## Search over strain along [0001] under uniaxial stress for a target uniaxial stress of Nb4InC3 (P6_3/mmc)

Which strain along [0001] under uniaxial stress gives Nb4InC3 (P6_3/mmc) a uniaxial stress of −4.68 GPa, to within 0.50 GPa? This is determined by calculations with SevenNet-l3i5 in SevenNet. Calculations are limited to -1.6, -0.8, +0.8 and +1.6 %.

The first run, at −0.8 %, gives −2.29 GPa.

Because more stretching needs more tensile stress, a value that is too high calls for a move toward −1.6 %. That run gives −4.62 GPa.

This matches the target within tolerance. Two runs in total.